# Setting the formation energy of Si2GeSn3N8 (Pm): a search over share of Sn replaced by Zr

At which share of Sn replaced by Zr does the formation energy of Si2GeSn3N8 (Pm) reach -0.125 eV/atom, within 0.040 eV/atom? This is answered with PBE calculations in ABINIT. The available settings are limited to 0, 33.3, 66.7 and 100 %.

At 33.3 % the result is -0.401 eV/atom. The value is too low, and one run does not show the direction. A second run at 100 % gives -0.948 eV/atom. The value moved away from the target, so the next run is on the other side, at 0 %. It gives -0.116 eV/atom. The target is -0.125 eV/atom, and this result is within tolerance. The search ends after three runs.

The table gives every run in chronological order.

```
share replaced (%),formation energy (eV/atom)
33.3,-0.401
100,-0.948
0,-0.116
```